Let's find a crystal among 11 crystals that contain rhodium whose maximum zone-centre phonon frequency without LO shift is 188.4 cm⁻¹, within 20.0 cm⁻¹. We run MACE with MACE-MPA-0 on one candidate at a time. From earlier calculations, we already know the mean nearest-neighbour distance of each candidate:

```
candidate	structure	mean nearest-neighbour distance (Å)
AlRh2	I4/mmm	2.55
PdRh	P4/mmm	2.74
Na4RhO4	I4/m	2.10
CaRh2	cubic Laves	2.84
Al7Rh3WMo	P312	2.63
MnCd2Rh	Heusler	2.82
HfAlCoRh	P4mm	2.62
CoRhRu	P3m1	2.58
RhIrO4	Cmmm	1.98
CoRh7Ru6	P3m1	2.65
Al2CuRh	P2/m	2.56
```

To choose the next candidate, we lean on earlier results for crystals that contain rhodium, which show that those with a larger mean nearest-neighbour distance mostly have a lower maximum zone-centre phonon frequency without LO shift.

First up is CoRh7Ru6, with a maximum zone-centre phonon frequency without LO shift of 251.6 cm⁻¹.

Too high. PdRh, whose mean nearest-neighbour distance is 2.74 Å, is larger in mean nearest-neighbour distance and gives 189.0 cm⁻¹.

This is the one, so we stop the search here.